Our aim was to tune the pressure until the lattice parameter a of YAs (rock salt) came within 0.0060 Å of 5.7473 Å. All runs were done in CP2K with PBE. The calculations could be done at 0, 1.5, 3 and 4.5 GPa only.

The run at 3 GPa comes out at 5.7583 Å.

So far the value is too high. We know that pressure usually shortens the lattice parameters, so the next step was 4.5 GPa, which gave 5.7268 Å.

The target of 5.7473 Å lies between the results for 3 GPa and 4.5 GPa, which are neighbouring settings, but neither result is within the tolerance. The closest one is 3 GPa with 5.7583 Å. A straight line between the two results would reach the target at about 3.5 GPa.